Which of 13 crystals of three elements has a maximum atomic spin moment of 4.50 μB, within 0.20 μB? To find out, the maximum atomic spin moment is calculated with PBE+U in VASP, one candidate at a time.

The table shows the volume per atom for every candidate, taken from earlier calculations.

```
candidate  structure  volume per atom (Å³)
MnAg8O6          R-3                 13.86
NiAs2O4     P4_2/mbc                 14.39
LuNiF6      P4_2/mcm                 11.71
K3FeF6         Fm-3m                 17.82
Mn3GeO5      P-42_1m                 12.75
MgNi6O8          P-1                 13.01
V3Cr2O9           Cc                 12.69
EuAl9Fe3        C2/m                 15.46
CoBi2O6           P1                 13.05
EuHfCu7         C2/m                 15.25
Mg2Ni9O13       C2/m                  9.51
Eu2Ag3Si5       Ibam                 20.06
Ca3V2O8         C2/m                 13.68
```

A pattern from earlier results for crystals of three elements helps here: those whose volume per atom is larger mostly have a maximum atomic spin moment that is larger. First up is NiAs2O4, which gives 1.79 μB. The value falls short, which calls for a larger volume per atom. Next comes K3FeF6, with 17.82 Å³, and it yields 4.42 μB. The value lies within the tolerance, which makes this crystal the answer to the search.